# Search over strain along [100] under uniaxial stress for a target minimum direct gap in SrMn2O4 (I4_1/a)

We search for the strain along [100] under uniaxial stress at which the minimum direct gap of SrMn2O4 (I4_1/a) reaches 1.164 eV within 0.004 eV, using PBE calculations in VASP 6.6.1. The available settings are limited to 0, +0.5, +1 and +1.5 %.

A first run at 0 % gives a value of 1.223 eV. The result at the extreme setting exceeds the target, which leaves settings on a single side. Of these, +0.5 % is the next to run, and it returns 1.194 eV. From a straight line through the two most recent runs, the target lies at roughly +1.02 %. At +1 %, the closest available setting, we find 1.166 eV. The search therefore ends after three runs, since the result falls within the tolerance.